Which of 9 crystals of three elements has a Young's modulus of 194.5 GPa, within 7.0 GPa? To answer this, the Young's modulus is calculated candidate by candidate at the PBEsol level using the unnamed code. For each candidate, the volume per atom is already available from earlier calculations and is reported below.

| candidate | volume per atom (Å³) |
|---|---|
| NbIrRu2 (P4/mmm) | 14.4 |
| BaZrS3 (Pnma) | 23.5 |
| Al3Co4Si (R3) | 11.4 |
| TaRuGe (P4/nmm) | 15.6 |
| CuPdSn (I4/mmm) | 16.3 |
| Cs5RbCl6 (P-3m1) | 40.0 |
| Al2CuAg (Pmm2) | 14.7 |
| Ca3VSe4 (Pm-3m) | 23.3 |
| TiAl2Rh (P-6m2) | 15.1 |

For crystals of three elements, earlier data suggest that the Young's modulus is mostly lower where the volume per atom is larger, which is used to direct the search.

NbIrRu2 is calculated first and gives 425.2 GPa.

Since the result lies above the target, the next candidate should have a larger volume per atom. The choice is BaZrS3 (23.5 Å³), giving 79.7 GPa.

Joining the two most recent results with a straight line indicates a volume per atom of roughly 20.5 Å³. Ca3VSe4, at 23.3 Å³, is the closest remaining choice and returns 92.2 GPa.

The result is below the target, so TaRuGe, with a smaller volume per atom of 15.6 Å³, is calculated next and gives 190.0 GPa.

This crystal thus satisfies the target, and the search ends after four runs in total.